At what biaxial strain in the (010) plane does the volume per atom of In4AsN3 (Amm2) come to 19.209 Å³, within 0.040 Å³? Calculations with GFN1-xTB in tblite answer this. The computed data cover only the settings -2, -1, 0, +1 and +2 %.

The first run, at 0 %, gives 19.401 Å³. With the current value too high, the search moves to -2 %, because stretching a crystal usually gives it more volume. This setting gives 19.046 Å³. By a straight line through the two latest runs, the target lies at about -1.1 %, so -1 % is next, giving 19.221 Å³. This is within the tolerance of the target, and the search ends.